A scan over the biaxial strain in the (0001) plane to reach a wanted minimum optical phonon frequency for ZrN (NiAs type)

This search asks which biaxial strain in the (0001) plane gives ZrN (NiAs type) a minimum optical phonon frequency of 193.1 cm⁻¹, within 2.0 cm⁻¹. The calculations are done with PBEsol in VASP. Runs can be done at -3, -1.5, 0, +1.5 and +3 %, but not at any setting in between or beyond.

The search begins at 0 %, with a result of 182.3 cm⁻¹. That is too low, and one run does not show which way to go, so a second run is made at +3 %. It gives 163.4 cm⁻¹. A linear estimate from the last two runs points to about −1.7 %. We use −1.5 %, the nearest setting we can run, and obtain 189.2 cm⁻¹.

Still short of the target in the same direction, we continue to −3 %, which gives 193.7 cm⁻¹. That is close enough to the target of 193.1 cm⁻¹, so the search ends after four runs. For exactly 193.1 cm⁻¹, interpolation between the runs gives a setting of about −2.80 %.

The table below lists every run described above, in the order in which they were made.

```
strain (%),min. optical phonon at Γ (cm⁻¹)
0,182.3
3,163.4
-1.5,189.2
-3,193.7
```